At what shear strain between [001] and [010] does the mean nearest-neighbour distance of ZrTi3Si4 (Pm) come to 2.519 Å, within 0.001 Å? To find out, calculations were run with PET-OMat-S in UPET 0.3.1. Calculations are available only at the settings 0, +0.75, +1.5 and +2.25 %.

At +1.5 %, the first calculation yields 2.509 Å.
Since the result is too low and its dependence on the setting is not yet known, a second calculation is made at 0 %, giving 2.518 Å.
This is close enough to the target of 2.519 Å, and the search stops.